### GaCuO2 (R-3m): bulk modulus as controlled by pressure

Using PBEsol in VASP, the pressure was adjusted from run to run to bring the bulk modulus of GaCuO2 (R-3m) to 212.28 GPa, within 4.00 GPa. The available settings are limited to 0, 5, 10, 15 and 20 GPa.

At 5 GPa, the starting point, the result is 188.42 GPa.

This is too low, and a single run does not show which direction to take, so a second run is made at 15 GPa. It gives 230.41 GPa.

The last two runs, joined by a straight line, point to about 10.7 GPa. Taking the nearest available setting, 10 GPa, gives 209.76 GPa.

As this is close enough to the target of 212.28 GPa, no further runs were needed.